# Searching crystals that contain selenium for a target density

In this example we had 13 crystals that contain selenium and wanted to find one with a density of 4.5 g/cm³, within 0.1 g/cm³. We calculated the density with TPSS in VASP, one candidate at a time.

For every candidate, the mean atomic mass was known in advance. It is given in the table below.

| candidate | structure | mean atomic mass (u) |
|---|---|---|
| MgSe | zinc blende | 52 |
| Zn2HgSeS2 | P3m1 | 79 |
| SnSe | rock salt | 99 |
| ZnCd5Se6 | R3 | 92 |
| Bi2Sb2Te5Se | Pm | 138 |
| BaSe | rock salt | 108 |
| MgZn2Se3 | P3m1 | 65 |
| Hg3TeSeS | P3m1 | 140 |
| CdSe | zinc blende | 96 |
| Y4P2Se3 | P-6m2 | 73 |
| TiPbSe3 | cubic perovskite | 98 |
| SnPbTeSe | R3m | 133 |
| Hg3Te2Se | Imm2 | 156 |

Our choice was guided by earlier results for crystals that contain selenium. In those, a higher mean atomic mass had mostly come with a higher density.

As the first candidate we took CdSe. The result was 5.3 g/cm³. This was too high, so next we chose a crystal with a lower mean atomic mass: Zn2HgSeS2, whose mean atomic mass is 79 u. It gave 5.7 g/cm³. Here the rule of thumb failed: the result for Zn2HgSeS2 was further from the target than before. Other things besides the mean atomic mass played a part, so we went on. We were above the target. Following the rule of thumb, we tried MgSe, whose mean atomic mass of 52 u is lower. The result was 3.2 g/cm³. Using a linear estimate from the last two results, we expected the target at a mean atomic mass of about 66 u. Among the remaining candidates, MgZn2Se3 was nearest, at 65 u. It gave 4.5 g/cm³. Since this matched the target of 4.5 g/cm³ closely enough, we had found the crystal we wanted.